**Effective hole mass among crystals that contain selenium**

The task is to find, among 15 crystals that contain selenium, one with an effective hole mass of 0.138 mₑ, within 0.030 mₑ. Candidates are calculated one by one with PBE+D3(BJ) in GPAW.

Earlier calculations give the minimum direct gap of each candidate:

```
candidate          structure  minimum direct gap (eV)
SnSeS                     P1                     0.97
Ta2Re2Se3S5               Pm                     1.24
Zr3SeS5                 P3m1                     1.00
ZrHfSn3Se5S5            P3m1                     0.81
CeSeO           half-Heusler                     1.03
Ga7InSe8                P3m1                     0.66
Ga3In9TeSe6S5           P31m                     0.58
WTeSe                 P6_3mc                     1.39
Bi2Te2Se                 R3m                     0.35
Mo2SeS3               P2_1/m                     1.28
Ga6Se5S                   Cm                     0.89
Al2GaIn9Te3Se9          P31m                     0.52
Hf5Se2S8               P-3m1                     1.28
As2Se2S                   Cm                     0.84
Bi2TeSe2                R-3m                     0.51
```

In crystals that contain selenium, the effective hole mass is mostly larger where the minimum direct gap is larger. Earlier results show this, and we use it to choose. Start with ZrHfSn3Se5S5. Result: 0.337 mₑ. The result is above the target. So the next pick is Ga7InSe8, with a smaller minimum direct gap of 0.66 eV. It gives 0.194 mₑ. By a linear estimate the target lies at a minimum direct gap near 0.60 eV. Among those left, Ga3In9TeSe6S5 is closest (0.58 eV). Its result: 0.207 mₑ. With Ga3In9TeSe6S5 the result got worse, not better. So the minimum direct gap is not the whole story. The search continues. Since the result is too high, the next candidate has a smaller minimum direct gap. This is Al2GaIn9Te3Se9, with 0.52 eV. Its result: 0.163 mₑ. This crystal matches the target 0.138 mₑ. The search stops after four runs.